Finding the pressure that gives Ru (hcp) a chosen Fermi velocity

We want to find the pressure at which Ru (hcp) has a Fermi velocity of 6.89 ×10⁵ m/s, give or take 0.02 ×10⁵ m/s. To get there we run PBE calculations in Quantum ESPRESSO 7.5. Keep in mind that runs are possible only at 0, 4, 8 and 16 GPa, and at no other setting.

A first run at 16 GPa gives 7.18 ×10⁵ m/s. Starting at the edge of the available settings gave a value above what we want. Nothing lies past that edge, so the search can only continue inward, with 4 GPa. That run gives 6.88 ×10⁵ m/s.

That is within the tolerance, and the search stops after two runs. For the record, an interpolation between runs puts exactly 6.89 ×10⁵ m/s at roughly 4.40 GPa.